I looked for the share of N replaced by P at which Ge2N2O (Cmc2_1) has a maximum gap near the Fermi level of 2.637 eV, allowing 0.010 eV either way, using LDA in GPAW 26.7.0. Before these calculations, the structures were relaxed with HSE06. As it stands, we can compute results at 0, 4.17, 6.25 and 12.5 % and at no other settings.

The first run, at 4.17 %, gave 2.663 eV.
Since the value was too high and the direction was not yet known, I made a second run at 12.5 %, obtaining 2.432 eV.
As the runs at 4.17 % and 12.5 % lie on either side of the target, the next run was at 6.25 %, between them, giving 2.631 eV.
With this result the target is met within the tolerance, after three runs.
Between the runs, exactly 2.637 eV would lie at about 5.86 %, by interpolation.

I have collected all of these runs in the following table, in chronological order.

| share replaced (%) | max. gap near the Fermi level (eV) |
|---|---|
| 4.17 | 2.663 |
| 12.5 | 2.432 |
| 6.25 | 2.631 |